At which strain along [010] under uniaxial stress does the uniaxial stress of Zr4TeO7 (Pmm2) reach -2.829 GPa, within 0.400 GPa? I answer this with PET-OMAD-S calculations in UPET. Available settings: -2.4, -1.2, +1.2 and +2.4 %. Calculations at other settings are not possible.

I start at -1.2 % and obtain -2.147 GPa. Result so far: too high. It is known that more stretching needs more tensile stress, which points to -2.4 %. That run gives -3.990 GPa. I found no setting that works. The target of -2.829 GPa lies between the results for -2.4 % and -1.2 %, which are neighbours in the list, yet both miss the tolerance. Closest: -1.2 %, with -2.147 GPa. Linear interpolation puts the target near -1.6 %.